We searched 8 crystals of space group P6_3/mmc for a density of 6.1 g/cm³ within 0.2 g/cm³, running PBE in VASP on one candidate at a time. The table gives the mean atomic mass of each candidate, known in advance.

```
candidate  mean atomic mass (u)
TiO3                       24.0
BeBi3                     159.0
ScH3                       12.0
Ru3B2                      65.0
ZnSn2N                     79.2
SbC2                       48.6
Si3Sn2                     64.3
La                        138.9
```

Earlier results for crystals of space group P6_3/mmc showed that those with a higher mean atomic mass mostly had a higher density, and this guided the choice.

The search began with ZnSn2N, at 6.6 g/cm³. The result was above the target, so Ru3B2 came next, at a lower mean atomic mass of 65.0 u. It gave 9.9 g/cm³. For Ru3B2, the value went the wrong way, which showed that the mean atomic mass was not the only factor. We carried on. Since the result was too high, we chose ScH3, with a lower mean atomic mass of 12.0 u. It gave 2.7 g/cm³. Following a straight line through the last two points to a mean atomic mass of about 37.0 u, we chose SbC2 (48.6 u). The result was 6.2 g/cm³. With this result the crystal was identified, and the search was complete.